The aim was to find, among 11 crystals of two elements, a crystal whose density is 13.53 g/cm³ to within 0.40 g/cm³. Each candidate was calculated separately using PBE in the unnamed plane-wave code.

Each candidate's mean atomic mass, which was available beforehand, is given below.

```
candidate  structure  mean atomic mass (u)
Sc7As          P-3m1                    49
CsSi2       fluorite                    63
PtSe3       P6_3/mmc                   108
CaSe           P-3m1                    60
WS         NiAs type                   108
Cs3S          I4/mmm                   108
TaN             P3m1                    97
ZnS4            P2/m                    39
WSb            P2_13                   153
CaIn       CsCl type                    77
ZnO               P1                    41
```

Earlier results for crystals of two elements show that those with a higher mean atomic mass mostly also have a higher density, and this is used to guide the choice of candidates.

The calculation for PtSe3, the first candidate, gives 7.51 g/cm³.

Too low, so WSb was next, as its mean atomic mass of 153 u is higher. The result was 13.37 g/cm³.

With this result, the crystal sought has been found, after two runs.